**Search over biaxial strain in the (0001) plane for a target density in Zn2Cd2SeS3 (P3m1)**

Goal: a density of 4.83 g/cm³ (within 0.01 g/cm³) for Zn2Cd2SeS3 (P3m1), reached by changing the biaxial strain in the (0001) plane. Calculations were done with PBEsol in the unnamed code. The possible settings were 0, +0.5, +1 and +1.5 %, and runs were restricted to these.

The first run, at 0 %, gave 4.86 g/cm³. Because stretching a crystal usually lowers its density and the last result was too high, the next setting followed directly: +0.5 %. Its run gave 4.83 g/cm³. It lay within the tolerance, and the search stopped there.